We look for the strain along [100] under uniaxial stress that brings the band gap of Ba2Sn3PbO9 (P4/mmm) to 1.65 eV, allowing a deviation of 0.01 eV. Each run uses r2SCAN in GPAW 26.7.0. We are restricted to runs at 0, +1, +2 and +3 %.

The search begins with a run at 0 %, which gives 1.79 eV. Next comes +2 %, which gives 1.65 eV. It is chosen because the first run, made at the extreme setting, gave a value that was too high, so only settings on the opposite side are left to try. Since this value lies within the tolerance, no further run is needed.